Problem: for TaNb2N3 (P-6m2), which thickness of a film with (11-20) faces brings the density of states near the Fermi level to 0.625 states/eV per atom within 0.020 states/eV per atom? Each trial is a PBEsol calculation in the unnamed plane-wave code. Runs are possible only at 4.4, 5.9, 7.3 and 8.8 Å.

At 4.4 Å, the first run gives 0.860 states/eV per atom. Result of the first run: too high, at the end of the range. Hence the search continues on the one remaining side, with 5.9 Å, which gives 0.617 states/eV per atom. Close enough to 0.625 states/eV per atom, within the tolerance. Done.